**Finding a suitable phonon-limited resistivity at 300 K among crystals that contain ruthenium**

The task is to find, among 11 crystals that contain ruthenium, a crystal whose phonon-limited resistivity at 300 K is 7.57 μΩ cm, to within 0.80 μΩ cm. Each candidate is calculated in turn with PBEsol in the unnamed plane-wave code.

Earlier calculations already give the Fermi velocity of each candidate, as listed in the table below.

| candidate | structure | mean Fermi velocity (×10⁵ m/s) |
|---|---|---|
| TiTaRuW | F-43m | 4.72 |
| PtRu2 | Immm | 4.90 |
| Ru2SiGe | Heusler | 8.95 |
| NbRuGe | P-6m2 | 5.70 |
| RhRu | P4/nmm | 5.54 |
| Ta2AgRu | I4/mmm | 4.97 |
| Al2Ru | P4/mmm | 8.18 |
| TiGaRu2 | P4/mmm | 3.95 |
| RuMoGe | P-6m2 | 5.24 |
| CuRuW2 | I4/mmm | 3.41 |
| TiCuAgRu | I-4m2 | 3.02 |

Since earlier results for crystals that contain ruthenium show that a higher Fermi velocity mostly goes with a lower phonon-limited resistivity at 300 K, we can use the Fermi velocity to guide the choice. We begin with RuMoGe. Its phonon-limited resistivity at 300 K comes out as 13.55 μΩ cm. This is too high, so a crystal with a higher Fermi velocity comes next: NbRuGe, with 5.70 ×10⁵ m/s. It gives 24.83 μΩ cm. With NbRuGe, the value moved away from the target rather than towards it. The Fermi velocity alone does not decide the outcome, so the search goes on. Since the value is too high, I choose a crystal with a higher Fermi velocity, namely Al2Ru at 8.18 ×10⁵ m/s. Its result is 7.66 μΩ cm. That is close enough to 7.57 μΩ cm, and the search ends with this crystal.